Among 11 crystals that contain lithium, one is sought with a band gap of 1.271 eV, within 0.050 eV. Since each band gap must be calculated with PBE in VASP 6.6.1, the candidates are taken one by one.

The formation energy of each candidate is known from earlier calculations and is listed in the following table.

| candidate | formation energy (eV/atom) |
|---|---|
| Li2NbVO6 (R-3) | −2.391 |
| LiScCoH5 (P4/nmm) | −0.393 |
| Li2CuTeS3I (Cm) | −0.577 |
| LiAgB2C2 (P-3m1) | −0.014 |
| Li2SnPb (Heusler) | −0.307 |
| LiGaSeS (Cm) | −0.859 |
| LiCuBr2 (P4/mmm) | −0.877 |
| LiAgSnSb2 (P-4m2) | −0.154 |
| SrLi2Si2 (I4/mmm) | −0.316 |
| NaLiNbO2 (P3m1) | −1.690 |
| Li10PNCl4 (Pm) | −1.155 |

Earlier results for crystals that contain lithium show that those with a higher formation energy mostly have a smaller band gap. This guides the choice of the next candidate.

We begin with SrLi2Si2, which gives 0.000 eV.

The result falls short of the target. The next candidate therefore has a lower formation energy: NaLiNbO2 (−1.690 eV/atom), which gives 0.000 eV.

The value is below the target, which points to a lower formation energy. Accordingly, Li2NbVO6 (formation energy −2.391 eV/atom) is calculated and gives 1.314 eV.

The result falls within the tolerance, and the search among the crystals stops here after three runs.